### Adjustment of strain along [100] under uniaxial stress to a target volume per atom in CdH2O2 (Cm)

We determine the strain along [100] under uniaxial stress for which the volume per atom of CdH2O2 (Cm) comes to 9.837 Å³, within 0.005 Å³, by a sequence of calculations with PBEsol in VASP. At settings other than -2, -1, 0, +1 and +2 %, no runs could be done.

Starting at 0 %, one obtains 9.815 Å³. The current result is too low, and stretching a crystal usually gives it more volume. This fixes the side on which the next setting is chosen. At +2 % the calculation gives 9.864 Å³. By a linear estimate based on the last two runs, the target lies at about +0.9 %. The next run is therefore at +1 %, with the result 9.840 Å³. Since this value satisfies the tolerance, the search terminates after three runs.